# Picking a crystal by its density of states near the Fermi level among crystals of space group Pmn2_1

Target: a density of states near the Fermi level of 0.37 states/eV per atom, with a tolerance of 0.01 states/eV per atom, from a pool of 13 crystals of space group Pmn2_1. We calculate candidates one by one with PBEsol in CP2K. The atoms sit where a prior r2SCAN relaxation put them.

For all candidates the mean atomic mass is known in advance:

| candidate | mean atomic mass (u) |
|---|---|
| PtIrGe2 | 133 |
| Pt2SiGe | 123 |
| NiPdSiGe | 66 |
| PdPtSi2 | 89 |
| CoPtSiGe | 89 |
| GaNiPdAs | 77 |
| NiIrSi2 | 77 |
| Ga2AsN | 57 |
| NiPdSi2 | 55 |
| CoNiSi2 | 43 |
| NiPtSi2 | 77 |
| TiNiSi2 | 41 |
| PdPtSiGe | 101 |

The choice follows a trend seen for crystals of space group Pmn2_1. Earlier results show that a higher mean atomic mass mostly comes with a lower density of states near the Fermi level.

We start with CoPtSiGe: 0.22 states/eV per atom. Too low, which points to a lower mean atomic mass. TiNiSi2, at 41 u, gives 0.37 states/eV per atom. This is the crystal we were after, found after two runs.